# Volume per atom of CdS (zinc blende) as a function of pressure

Using CP2K 2026.2 with PBEsol, runs for CdS (zinc blende) at different values of pressure are made until the volume per atom comes within 0.1 Å³ of 23.6 Å³. We can run at 0, 2, 4 and 8 GPa, with nothing in between.

First run at 2 GPa: 24.2 Å³. Current result is too high, and pressure lowers the volume per atom. That points to 8 GPa, which comes out at 22.5 Å³. From the last two runs, a linear estimate gives roughly 4.1 GPa. The closest setting that can be run is 4 GPa, and it yields 23.6 Å³. Close enough to 23.6 Å³. Done after three runs.